**Finding the biaxial strain in the (001) plane at which AlGa3In2N6 (Pm) reaches a wanted volume per atom**

The task is to find the biaxial strain in the (001) plane that brings the volume per atom of AlGa3In2N6 (Pm) to 12.83 Å³ within 0.03 Å³. I use PBE in VASP for each run. I can only carry out calculations at -1.5, -0.75, 0, +0.75 and +1.5 % and at no other setting.

The first run, at 0 %, gives 12.97 Å³. So far the value is too high. From physics, stretching a crystal usually gives it more volume. I therefore continue with −1.5 %, and the result is 12.67 Å³. A straight line through the last two runs reaches the target at about −0.70 %. The nearest available setting is −0.75 %, which gives 12.82 Å³. This is within the tolerance, so the search ends here after three runs.

All runs from the steps above are listed below in the order I made them.

| strain (%) | volume per atom (Å³) |
|---|---|
| 0 | 12.97 |
| −1.5 | 12.67 |
| −0.75 | 12.82 |